A crystal of the required band gap among crystals of space group I-4m2

Using HSE06 in VASP, we calculated the band gap of one candidate at a time, looking among 12 crystals of space group I-4m2 for a value of 3.8 eV within 0.2 eV. The calculations started from structures that had been relaxed with PBEsol.

For every candidate, the mean atomic mass had been known beforehand. The table below gave it.

<table>
<tr><th>candidate</th><th>mean atomic mass (u)</th></tr>
<tr><td>GeSb2Te4</td><td>118</td></tr>
<tr><td>Zn4CdS5</td><td>53</td></tr>
<tr><td>TiSnO4</td><td>38</td></tr>
<tr><td>Si4Ge5Sn</td><td>59</td></tr>
<tr><td>AlIn2P3</td><td>58</td></tr>
<tr><td>LaYV2O8</td><td>38</td></tr>
<tr><td>Sc2GeS4</td><td>42</td></tr>
<tr><td>SiGe</td><td>50</td></tr>
<tr><td>AlIn2As3</td><td>80</td></tr>
<tr><td>AlIn2Sb3</td><td>104</td></tr>
<tr><td>GaIn2N3</td><td>57</td></tr>
<tr><td>GeBiSbTe4</td><td>131</td></tr>
</table>

Earlier data on crystals of space group I-4m2 showed a higher mean atomic mass mostly paired with a smaller band gap. The next candidate was chosen with this in mind. The first candidate was AlIn2As3, whose band gap came out as 1.1 eV. Since the value was below the target, the search moved to a lower mean atomic mass with TiSnO4, at 38 u, which gave 3.9 eV. The value was close enough to 3.8 eV, and the search stopped with this crystal.